## Setting the pressure for a target lattice parameter a in Cs3LuBr6 (Fm-3m)

We look for the pressure that gives Cs3LuBr6 (Fm-3m) a lattice parameter a of 11.934 Å, within 0.020 Å, using PBEsol calculations in VASP 6.6.1. The available runs cover 0, 0.5, 1 and 1.5 GPa and nothing in between.

We start at 0 GPa and obtain 12.073 Å. The value so far is too high. Since pressure usually shortens the lattice parameters, the next setting to try is 0.5 GPa, which gives 11.941 Å. The value meets the target of 11.934 Å within the tolerance. The search is complete after two runs.